## Finding the strain along [001] under uniaxial stress that gives InP (zinc blende) the wanted volume per atom

For InP (zinc blende), the volume per atom is to be brought to 25.510 Å³, within 0.020 Å³, by varying the strain along [001] under uniaxial stress. Calculations with PBEsol in GPAW 26.7.0 supply the values. Runs can be performed at -3, -1.5, 0, +1.5 and +3 % and at no other settings.

The search begins at +1.5 %, which gives 25.385 Å³.

So far the result is too low. It is known that stretching a crystal usually gives it more volume. The search therefore moves to +3 %, which gives 25.497 Å³. The search ends here, after two runs. The result is within the tolerance.